## Screening crystals of space group P2_1/c by formation energy

The task is to find which of 14 crystals of space group P2_1/c has a formation energy of -0.62 eV/atom, within 0.10 eV/atom. The formation energy is calculated with r2SCAN in VASP, one candidate at a time. The table below lists the mean nearest-neighbour distance of each candidate, as known from earlier calculations.

```
candidate,mean nearest-neighbour distance (Å)
ZnP2,2.2381
ZrHfO4,2.0828
PdBi,2.8650
HfSe2,2.6571
Sr2TaBiO6,2.1415
WO3,1.8018
HfZn2SiO6,1.8670
BaZrAl2O6,1.8686
HgP2,2.2975
GeSnO4,1.9155
Y2Si2O7,1.7416
KSb,3.2136
Ca2MgWO6,2.0222
CuP2,2.2092
```

Earlier results for crystals of space group P2_1/c show that those with a larger mean nearest-neighbour distance mostly have a higher formation energy. This guides the choice of the next candidate. For HfZn2SiO6, the first candidate, the calculation gives a formation energy of -2.61 eV/atom. Too low. Following the rule of thumb, we choose HfSe2, whose mean nearest-neighbour distance of 2.6571 Å is larger, and find -1.40 eV/atom. Joining the last two results by a straight line, we expect the target at a mean nearest-neighbour distance of about 3.1664 Å. Among those left, KSb (3.2136 Å) is nearest and gives -0.58 eV/atom. This crystal satisfies the search, which ends here after three runs.